For Ga2In2AsP3 (Pmm2), which strain along [100] under uniaxial stress gives a density of 4.832 g/cm³, to within 0.005 g/cm³? Calculations with LDA, run in CP2K, will tell us. The runs are restricted to -2, -1, 0, +1 and +2 %, and no other settings can be used.

A first run at 0 % yields 4.882 g/cm³. The current value is too high, and stretching a crystal usually lowers its density. This points towards +1 %, where the result is 4.858 g/cm³. From a straight line through the two most recent points, the target lies near +2.1 %. At +2 %, the nearest available setting, the result is 4.835 g/cm³. This is within the tolerance, so the search stops here.